A crystal with the target mean nearest-neighbour distance among crystals of three elements

Among 10 crystals of three elements, I searched for one whose mean nearest-neighbour distance equals 2.78 Å to within 0.04 Å, using PBE calculations in VASP, one candidate at a time.

I used the already known mean atomic masses of the candidates, collected in the following table.

\begin{tabular}{lr}
\hline
candidate & mean atomic mass (u) \\
\hline
HfTi2N3 (P-3m1) & 53 \\
Na4RhO4 (I4/m) & 29 \\
LiLaAg (P-6m2) & 85 \\
B2SbN (P3m1) & 39 \\
ZrTa2C3 (C2/c) & 82 \\
Y3AlN4 (R-3m) & 44 \\
LiInF4 (R-3m) & 33 \\
SnSiO4 (Imm2) & 35 \\
NbRu2Mo (I4/mmm) & 98 \\
BAsO4 (I-4) & 25 \\
\hline
\end{tabular}

Earlier results for crystals of three elements show that those with a higher mean atomic mass mostly have a larger mean nearest-neighbour distance. I used this to guide the choice of the next candidate.

The first candidate is Y3AlN4, whose mean nearest-neighbour distance comes out as 2.34 Å. Because this is too low, I picked ZrTa2C3 next, with a higher mean atomic mass (82 u). The calculation yields 2.25 Å. The result for ZrTa2C3 moved away from the target, contrary to the rule of thumb, so the mean atomic mass is clearly not the only factor. I continued the search from here. Since the result falls short of the target, the next candidate has a higher mean atomic mass. I took NbRu2Mo (98 u) and obtained 2.76 Å. With this result, the crystal meets the target value 2.78 Å, and no further candidates were needed.